To find out which biaxial strain in the (100) plane gives Co5Pd2 (C2/m) a density of 9.895 g/cm³, within 0.030 g/cm³, we carry out a series of PBEsol calculations in VASP 6.6.1. Calculations are available only at the following settings: -1.5, 0, +1.5 and +3 %.

At 0 %, the first run gives 10.275 g/cm³. With the result too high, we can rely on a simple physical fact: stretching a crystal usually lowers its density. The setting that this suggests next is +3 %, and it gives 9.905 g/cm³. Since this agrees with 9.895 g/cm³ within the tolerance, the search is complete after two runs.